One at a time, 14 crystals of space group R3 that contain nitrogen are calculated with PET-OMat-S in UPET until one shows a density of 4.57 g/cm³, within 0.20 g/cm³. For every candidate the mean atomic mass is already known, as listed below.

| candidate | mean atomic mass (u) |
|---|---|
| CrW3Mo2N6 | 73 |
| Ga3AsN2 | 52 |
| Zr3Sn3N8 | 53 |
| Si3Ge3N8 | 30 |
| Sc2Ga3InN6 | 41 |
| Ga3SbN2 | 60 |
| Ga3PN2 | 45 |
| ScAl5N6 | 22 |
| Ga5InN6 | 46 |
| CrAlMo4N6 | 46 |
| ZrHfMo4N6 | 61 |
| AlGa2N3 | 35 |
| Ge3Sn3N8 | 49 |
| Zr3Si3N8 | 34 |

Earlier results for crystals of space group R3 that contain nitrogen show that those with a higher mean atomic mass mostly have a higher density, which guides the choice among these candidates. For Sc2Ga3InN6, the first candidate, the result is 5.12 g/cm³. With the result above the target, AlGa2N3 is chosen for its lower mean atomic mass of 35 u. It gives 5.07 g/cm³. Since the result is too high, the next candidate has a lower mean atomic mass. This is Zr3Si3N8, at 34 u, and it gives 4.63 g/cm³. Since this is within the tolerance of the target value, this crystal is the one that was looked for, found after three runs.